Screening crystals of space group I-42m that contain sulfur by net spin moment per atom

8 crystals of space group I-42m that contain sulfur are candidates. Target net spin moment per atom: 0.610 μB, within 0.010 μB. Each is calculated in turn with PBEsol in VASP.

Density of states near the Fermi level for each candidate, from earlier calculations:

```
candidate  DOS within 0.2 eV of the Fermi level (states/eV per atom)
MnCu2PbS4                                                       0.34
MnCu2PtS4                                                       0.62
MnAu2GeS4                                                       0.14
CoCu2SnS4                                                       0.47
FeCu2GeS4                                                       0.32
CoCu2GeS4                                                       0.50
MnAu2SnS4                                                       0.24
FeCu2SnS4                                                       0.40
```

Earlier results for crystals of space group I-42m that contain sulfur show that those with a higher density of states near the Fermi level mostly have a smaller net spin moment per atom. This guides the choice.

Beginning with FeCu2GeS4, the result is 0.479 μB. The value lies below the target, and a candidate with a lower density of states near the Fermi level is taken: MnAu2GeS4 (0.14 states/eV per atom), which gives 0.613 μB. This crystal meets the target of 0.610 μB within tolerance. Search ends.